### Choice of strain along [11-20] under uniaxial stress for a target volume per atom in SrZn2Sb2 (P-3m1)

For SrZn2Sb2 (P-3m1), the volume per atom is to be brought to 27.70 Å³, within 0.03 Å³, by choice of strain along [11-20] under uniaxial stress. Each run is a calculation with SevenNet-l3i5 in SevenNet. Runs can be carried out at -3, -1.5, 0, +1.5 and +3 % and at no other setting.

A first calculation at 0 % returns 27.98 Å³. With the value too high, the next setting is chosen on the side indicated by physics: stretching a crystal usually gives it more volume. This gives -3 %, with the result 27.69 Å³. The deviation from the target 27.70 Å³ is within the tolerance. The search ends here. Interpolation places exactly 27.70 Å³ at roughly -2.90 %.